A search for a given ionisation energy among films that contain nitrogen

The goal is an ionisation energy of 5.7 eV, within 0.1 eV. There are 14 films that contain nitrogen to choose from, and each is calculated with PBEsol in GPAW only when needed. The crystal structures were relaxed beforehand with PBE, a different method from the one used for these values. Before starting, look at the band gap of the candidates, which earlier calculations provide:

```json
[
  {"candidate": "YN(110)", "crystal structure": "rock salt", "film": "3.5 Å", "band gap (eV)": 0.90},
  {"candidate": "InN(11-20)", "crystal structure": "wurtzite", "film": "3.6 Å", "band gap (eV)": 1.08},
  {"candidate": "ScAlInN3(100)", "crystal structure": "–", "film": "10 Å, Sc at the surface", "band gap (eV)": 1.43},
  {"candidate": "Ga3AlN4(10-10)", "crystal structure": "–", "film": "11 Å, Al at the surface", "band gap (eV)": 1.65},
  {"candidate": "YScInN3(110)", "crystal structure": "I4mm", "film": "4.7 Å", "band gap (eV)": 0.49},
  {"candidate": "ScN(001)", "crystal structure": "rock salt", "film": "4.5 Å", "band gap (eV)": 0.44},
  {"candidate": "Y2Si3N4O3(100)", "crystal structure": "P-42_1m", "film": "3.8 Å", "band gap (eV)": 2.58},
  {"candidate": "AlAuC2N4(010)", "crystal structure": "C2/m", "film": "7.9 Å", "band gap (eV)": 2.25},
  {"candidate": "AlN(11-20)", "crystal structure": "–", "film": "8 Å, Al at the surface", "band gap (eV)": 2.69},
  {"candidate": "MgHfN2(110)", "crystal structure": "I-42d", "film": "8.6 Å", "band gap (eV)": 1.32},
  {"candidate": "Si2GeN4(010)", "crystal structure": "P2_1/m", "film": "7.5 Å", "band gap (eV)": 0.94},
  {"candidate": "AlBPN(11-20)", "crystal structure": "P3m1", "film": "11.1 Å", "band gap (eV)": 1.48},
  {"candidate": "InBPN(11-20)", "crystal structure": "R3m", "film": "10.2 Å", "band gap (eV)": 0.23},
  {"candidate": "GaN(10-10)", "crystal structure": "wurtzite", "film": "11.2 Å", "band gap (eV)": 1.50}
]
```

For films that contain nitrogen, the band gap and the ionisation energy mostly rise together in earlier results, with a larger band gap going with a higher ionisation energy. The choice below follows this.

First, AlBPN(11-20) is calculated, giving 5.0 eV. With the value below the target, AlAuC2N4(010) is chosen for its larger band gap of 2.25 eV. It yields 5.5 eV. A straight line through the last two results puts the target at a band gap of about 2.56 eV. Among the candidates left, Y2Si3N4O3(100) comes nearest (2.58 eV), and it gives 5.1 eV. Moving to Y2Si3N4O3(100) took the value away from the target. Since band gap does not tell the whole story, the search continues. With the value below the target, AlN(11-20) is chosen for its larger band gap of 2.69 eV. It yields 5.7 eV. The search among the candidates therefore ends with this crystal, whose result lies within the tolerance.